Take Ba2TaBiO6 (P4/mmm). We change its pressure until the density is 7.80 g/cm³, within 0.04 g/cm³. The calculations are PBE, done in VASP. Nothing between the listed points is computed. The available settings are 0, 4, 8 and 16 GPa.

First try: 16 GPa. That gives 8.67 g/cm³. Right now we are too high. From physics, pressure raises the density. So the next run should use 8 GPa. That run gives 8.25 g/cm³. The last two runs define a straight line. That line reaches the target around -0.6 GPa. So we go to 0 GPa, which gives 7.78 g/cm³. This is close enough to 7.80 g/cm³. We are done, after three runs.